Target for this search: a transverse strain of 0.4 % for AlGaIn2Sb4 (Pmm2), within 0.1 %, set by choosing the strain along [010] under uniaxial stress. The runs are done with PET-MAD-S 1.6 in UPET. The available settings are -3, -1.5, +1.5 and +3 %, and runs at settings in between are not possible.

The search begins at +3 %, which gives -0.8 %.

So far the result is too low. It is known that a crystal that is stretched in one direction usually shrinks across it. Following this, the search moves to -1.5 % and obtains 0.4 %.

This meets the target: at -1.5 % the value is 0.4 %, after two runs.